The question is which biaxial strain in the (110) plane brings the in-plane stress of GaAs (zinc blende) to 1.0 GPa, within 0.2 GPa. Calculations with bond-order in LAMMPS 22 Jul 2025 answer it. The available settings are -1.5, -0.75, +0.75 and +1.5 %. No others can be run.

The search starts at +1.5 %. The result is 2.2 GPa. The value so far is too high. It is known that more stretching needs more tensile stress. This points to −0.75 %. The run there gave −1.1 GPa. A straight line through the last two results points to roughly +0.68 %. The next run uses +0.75 %, the nearest setting. It yields 1.1 GPa. This is close enough to 1.0 GPa. The search is complete.